The aim is to find the pressure at which Al2B2AsN3 (Pmm2) has a band gap of 0.60 eV (within 0.04 eV), using PBEsol calculations carried out with VASP. The geometries used here come from an earlier relaxation with rVV10. Runs are restricted to 0, 2, 4, 6 and 8 GPa.

Starting at 0 GPa, the calculation yields 1.02 eV. The first run was made at one end of the available range, and its result was too high. Only settings on one side of it therefore remain, and the next run uses 2 GPa, which gives 0.80 eV.

A linear estimate from the last two points puts the target near 3.8 GPa, so the next run is at 4 GPa, the closest available setting. It yields 0.61 eV. With this value inside the tolerance, the search is complete.